We look for the biaxial strain in the (110) plane that gives BeO (P4_2/mnm) a band gap of 9.8 eV, within 0.1 eV, using r2SCAN0 calculations in VASP 6.6.1. These calculations start from structures that had already been relaxed with r2SCAN. The available runs cover 0, +1.5, +3 and +4.5 % and nothing in between.

We start at 0 % and obtain 10.4 eV.

An extreme setting was tried first, and the result was too high. The settings on the far side of it do not exist, so the search turns to +3 %. This run gives 9.8 eV.

The value meets the target of 9.8 eV within the tolerance. The search is complete after two runs.